## Search among crystals that contain titanium for a crystal with the wanted formation energy

We search 12 crystals that contain titanium for a formation energy of −0.5077 eV/atom, within 0.1000 eV/atom, running MACE-MPA-0 in MACE 0.3.16 on a single candidate at each step. The table below collects the mean nearest-neighbour distance of the candidates from earlier calculations.

```
candidate	mean nearest-neighbour distance (Å)
Sr4TiNb2PbO12 (P4/mmm)	2.16
Ti2CoPdSi4 (Pm)	2.36
Li2TiAl (Heusler)	2.67
Hf3TiO8 (P-43m)	2.01
ZrTiO4 (R-3m)	2.12
Ti4C3N (R-3m)	2.14
TiRuPb2O6 (I4/m)	2.13
TiVSi2 (Pmmm)	2.56
Zr2HfTiO8 (C2/m)	2.03
TiCo2Pd (P4mm)	2.53
ZrHfTi2Cr2N6 (C2)	2.09
TiSiO4 (P2_1)	1.66
```

For crystals that contain titanium, earlier results indicate that the mean nearest-neighbour distance and the formation energy mostly rise together. The search therefore picks candidates by their mean nearest-neighbour distance.

First, we calculate Ti4C3N and obtain −1.1187 eV/atom.

The result lies below the target. We move to a larger mean nearest-neighbour distance and take Sr4TiNb2PbO12 (2.16 Å), which yields −2.7387 eV/atom.

For Sr4TiNb2PbO12, the rule of thumb fails: the result moves away from the target. The mean nearest-neighbour distance is therefore only a rough guide, and we keep searching. Since the value is too low, the next choice is Li2TiAl, with a larger mean nearest-neighbour distance of 2.67 Å. The calculation returns 0.0941 eV/atom.

Joining the last two results by a straight line gives a mean nearest-neighbour distance of roughly 2.56 Å. We take TiVSi2 (2.56 Å), the nearest candidate left, and obtain −0.4181 eV/atom.

This crystal matches the target of −0.5077 eV/atom, so no further candidate is needed.